**TiN (rock salt): setting the Fermi velocity by strain along [111] under uniaxial stress**

Sought here is the strain along [111] under uniaxial stress that gives TiN (rock salt) a Fermi velocity of 6.969 ×10⁵ m/s within 0.005 ×10⁵ m/s. The values come from PBE in VASP 6.6.1. At settings other than 0, +0.5, +1 and +1.5 %, no runs can be done.

Starting at +1.5 % yields 6.904 ×10⁵ m/s.
A first run at the outermost setting fell short, giving a value that was too low. Settings on the opposite side are all that remain. At +1 %, the result is 6.937 ×10⁵ m/s.
Following a straight line through the last two runs leads to about +0.52 %. At +0.5 %, nearest to that, the result is 6.970 ×10⁵ m/s.
This falls within the tolerance, so the search for 6.969 ×10⁵ m/s ends with three runs.